Our goal here: a mean nearest-neighbour distance of 2.027 Å for LaLuAl2O6 (R32), within 0.002 Å, by choosing the right biaxial strain in the (0001) plane. All runs are done with PBE in VASP. Calculations are limited to this set: 0, +1, +2 and +3 %.

Our starting point is 0 %, with a result of 1.991 Å. We know that stretching a crystal usually moves its atoms apart. With the current value too low, that points towards +1 %, and the run there gives 2.003 Å. The linear estimate from the last two runs is about +3.0 %. At +3 %, the nearest available setting, we get 2.028 Å. This is within the tolerance of the target, so the search stops here.